We search 14 crystals that contain zirconium for a minimum direct gap of 0.9 eV within 0.1 eV. The minimum direct gap of each candidate is calculated separately with PBE in VASP 6.6.1. The table below gives the mean nearest-neighbour distance of each candidate. All values come from earlier calculations.

| candidate | structure | mean nearest-neighbour distance (Å) |
|---|---|---|
| Zr3HfS8 | P-4m2 | 2.55 |
| ZrHfO4 | P2_1 | 2.09 |
| Ba4Zr3SnO12 | P4/mmm | 2.27 |
| Mg2ZrTiO6 | I4/m | 2.03 |
| Ca2ZrSnO6 | Fm-3m | 2.21 |
| Zr3GeO8 | I-42m | 1.96 |
| BaSrZrTiO6 | Pmm2 | 2.13 |
| ZrZnO3 | R3c | 2.03 |
| MgZrB2O6 | R-3 | 1.54 |
| Na2ZrAlBO6 | R3m | 1.78 |
| BaZrAl2O6 | R32 | 2.02 |
| Zr5SnN8 | R-3m | 2.13 |
| CaZrAl2O6 | R32 | 1.95 |
| ZrHfO4 | P2_12_12 | 2.05 |

Among crystals that contain zirconium, a larger mean nearest-neighbour distance mostly goes with a smaller minimum direct gap. This is known from earlier results. We use it to choose the next candidate.

The search starts with Zr5SnN8, which gives 1.4 eV.

This result is too high, so the next candidate should have a larger mean nearest-neighbour distance. It is Ba4Zr3SnO12, with a mean nearest-neighbour distance of 2.27 Å, and gives 2.8 eV.

Against expectation, the result for Ba4Zr3SnO12 is further from the target. The mean nearest-neighbour distance gives only a rough guide. Since the value is too high, Zr3HfS8 is taken next for its larger mean nearest-neighbour distance of 2.55 Å. The result is 0.9 eV.

This value is within the tolerance. The search ends with this crystal, after three runs.